Choice of strain along [001] under uniaxial stress for a target density of Fe2Ni5Pt (Pmm2)

For Fe2Ni5Pt (Pmm2), the strain along [001] under uniaxial stress giving a density of 10.98 g/cm³ (within 0.01 g/cm³) is determined by PBEsol calculations in VASP 6.6.1. The available settings are limited to 0, +1, +2 and +3 %.

A first run at 0 % gives 11.04 g/cm³.

Because stretching a crystal usually lowers its density, a value that is too high points to the next setting, +2 %. It gives 10.98 g/cm³.

The result is within tolerance, which ends the search after two runs.